Among 14 crystals that contain silicon, the one with a minimum direct gap of 5.79 eV, within 0.20 eV, is sought. The minimum direct gap is calculated with HSE06 in VASP 6.6.1 for one candidate at a time. Prior to these calculations, all structures were relaxed with PBEsol.

The mean atomic mass of each candidate is already known and is listed in the following table.

```
candidate          mean atomic mass (u)
Si5Ge3 (Pmm2)                     44.79
ZnSiN2 (R3m)                      30.37
ZrSi5N8 (F-43m)                   24.55
HfSiO4 (I4_1/amd)                 45.10
Si3N4 (I-43d)                     20.04
Si7Ge (R3m)                       33.65
SiGeO4 (F-43m)                    27.45
SnSiO4 (P2_1/c)                   35.13
SiPbC2 (P3m1)                     64.83
Si5GeC6 (P3m1)                    23.76
Si2GeSnO8 (Immm)                  31.29
SiSnS4 (C2)                       45.84
Si2Ge3Sn (Imm2)                   65.46
GeSiC2 (P-4m2)                    31.18
```

For crystals that contain silicon, it is known from earlier results that a higher mean atomic mass is mostly accompanied by a smaller minimum direct gap. This trend is used to select the next candidate.

For SnSiO4, the first candidate, the calculated minimum direct gap is 3.99 eV.

This result is below the target, so a crystal with a lower mean atomic mass is taken next: ZrSi5N8, whose mean atomic mass is 24.55 u. It gives 4.74 eV.

The last result falls short of the target. A candidate with a lower mean atomic mass is therefore calculated: Si3N4 (20.04 u), which yields 5.69 eV.

This crystal is therefore accepted as the one looked for, and the search is concluded.